Among 10 crystals of space group R-3, find one with a formation energy of -0.8992 eV/atom to within 0.0900 eV/atom. Each candidate needs its own PBEsol calculation in the unnamed plane-wave code. We start from known values. Earlier calculations give the mean nearest-neighbour distance listed here for each candidate.

| candidate | mean nearest-neighbour distance (Å) |
|---|---|
| PdPt3Se8 | 2.5303 |
| ScAl3O6 | 1.8845 |
| La2TiPbO6 | 2.0987 |
| RbAsF6 | 1.9094 |
| La2InFeO6 | 2.0901 |
| Sc2O3 | 2.0507 |
| RbPF6 | 1.7984 |
| RbSbF6 | 2.0421 |
| MgNiO3 | 1.8869 |
| YCu3S3 | 2.3510 |

Among crystals of space group R-3, a larger mean nearest-neighbour distance mostly goes with a higher formation energy. We use this to choose the next candidate.

Start with MgNiO3. The calculated formation energy is -1.5656 eV/atom. Too low. The next candidate should have a larger mean nearest-neighbour distance. We take Sc2O3 (2.0507 Å), which gives -3.5549 eV/atom. So Sc2O3 moved us away from the target. The rule of thumb fails here, and the mean nearest-neighbour distance is not the whole story. The search goes on. A larger mean nearest-neighbour distance should bring the value up. So we try PdPt3Se8, at 2.5303 Å. The result is -0.2570 eV/atom. The last two results, joined by a straight line, point to a mean nearest-neighbour distance of roughly 2.4369 Å. Next: YCu3S3 (2.3510 Å), result -0.9221 eV/atom. The search ends here. This crystal is the one.